Crystals that contain bismuth selected by their elastic constant C11

One by one, 12 crystals that contain bismuth are calculated with PET-MAD-S 1.6 in UPET 0.3.1, with the goal of finding an elastic constant C11 of 131.48 GPa within 6.00 GPa.

Earlier calculations provide the mean nearest-neighbour distance for all of the candidates, summarised in the table that follows.

| candidate | mean nearest-neighbour distance (Å) |
|---|---|
| NbBi (I4_1md) | 2.872 |
| Al2GaBiAs2 (I-4m2) | 2.524 |
| Ga2InBi2P (P3m1) | 2.602 |
| BaHfBiP (R3m) | 2.903 |
| Cs2CuBiF6 (P4/mmm) | 2.388 |
| Ca4ZnBi (P4mm) | 3.180 |
| La2Pd2Bi (P4/mbm) | 2.931 |
| Mg4Bi2O9 (P-3c1) | 2.058 |
| LaBi (rock salt) | 3.328 |
| AuSn2Bi (P-3m1) | 2.942 |
| LiBeBi (P6_3/mmc) | 2.676 |
| Ca4SnBi (P4mm) | 3.202 |

Among crystals that contain bismuth, a larger mean nearest-neighbour distance has mostly gone together with a lower elastic constant C11 in earlier results, and the search makes use of this.

Starting with Ca4SnBi, we obtain an elastic constant C11 of 53.37 GPa. That falls short of the target, which points to a smaller mean nearest-neighbour distance. The next candidate is LiBeBi (2.676 Å), and it yields 131.17 GPa. That crystal meets the target within the tolerance, so the search concludes here, having taken two runs.